The task for TaWS4 (P-6m2) is to find the biaxial strain in the (0001) plane that brings its mean nearest-neighbour distance to 2.4546 Å, within 0.0010 Å, using rev-vdW-DF2 calculations in CP2K. Runs can be done at -2, -1, 0, +1 and +2 % only.

First run at 0 %: 2.4465 Å. Current result is too low, and stretching a crystal usually moves its atoms apart. That points to +2 %, which comes out at 2.4622 Å. The target should fall at about +1.0 %, going by a straight line through the last two runs. +1 % is the nearest available choice and gives 2.4542 Å. That is within tolerance, so the search stops here.